One of 17 crystals of three elements is to be identified whose minimum direct gap comes to 3.4 eV, within 0.1 eV. The candidates are calculated in turn with HSE06 in the unnamed code. The structures used here are those obtained earlier by relaxation with r2SCAN+rVV10. Known values of the mean atomic mass for the candidates are as follows.

```
candidate	structure	mean atomic mass (u)
GeSb2Te4	R3m	118.08
Ge2As2Te5	P-3m1	103.68
Ag2WSe4	I-42m	102.21
GeBi2Te4	R-3m	143.00
AlGeTe3	P-31m	96.48
PbHCl2	P2_1/c	69.78
AlBN2	P-3m1	16.45
WMoTe4	Cmm2	131.70
W3Te5Se	Cm	140.94
ZnSnSe2	P-6m2	85.51
ZnGe2H6	P2_1/c	24.08
ZnPbSe2	P-6m2	107.63
Sc2GeSe4	R3m	68.35
ScInTe3	Cmc2_1	108.52
HfSnS4	P2/m	70.91
Sc2Te2Se	R-3m	84.82
ZrPtS4	C2/m	69.09
```

The selection relies on a trend found earlier for crystals of three elements: a higher mean atomic mass mostly accompanies a smaller minimum direct gap.

The search begins with Ge2As2Te5. Its minimum direct gap is 0.6 eV. Too low a result calls for a lower mean atomic mass. The candidate AlBN2, at 16.45 u, gives 3.4 eV. This is the crystal that was looked for, and the search stops here.